**Screening crystals of space group Fd-3m by band gap**

Which of 10 crystals of space group Fd-3m attains a band gap of 4.48 eV, within a tolerance of 0.20 eV? Candidates are calculated in turn, at the HSE06@PBE level in GPAW. The calculations start from structures that had been relaxed with r2SCAN.

For each candidate, the mean atomic mass is available beforehand, as shown below.

| candidate | mean atomic mass (u) |
|---|---|
| Y2Zr2O7 | 43 |
| Lu2Si2O7 | 47 |
| In2Si2O7 | 36 |
| In2Sn2O7 | 53 |
| SiO2 | 20 |
| In2Ge2O7 | 44 |
| GeO2 | 35 |
| Li2BrCl | 32 |
| SnS2 | 61 |
| SnSe2 | 92 |

Among crystals of space group Fd-3m, a higher mean atomic mass has generally gone together with a smaller band gap in earlier results. The search makes use of this. For GeO2, the first crystal calculated, the band gap is 4.86 eV. As the result exceeds the target, the next candidate should have a higher mean atomic mass. Y2Zr2O7, with 43 u, yields 4.60 eV. This is the crystal that was sought, and the search ends after two runs.